For GaIn3Te2Se2 (P3m1), we seek the strain along [1-100] under uniaxial stress that yields a minimum direct gap of 0.695 eV to within 0.010 eV, by means of r2SCAN+rVV10 calculations in the unnamed plane-wave code. The search is restricted to the discrete settings -4.5, -3, -1.5 and 0 %.

An initial run at -4.5 % yields 0.908 eV.

The starting setting lay at the end of the available range and produced a value that was too high. Only settings on one side are thus admissible, and -1.5 %, tested next, gives 0.796 eV.

A straight line through the last two runs reaches the target at approximately +1.2 %. The nearest available setting, 0 %, gives 0.695 eV.

The target is reproduced within the tolerance, and the search terminates at this point.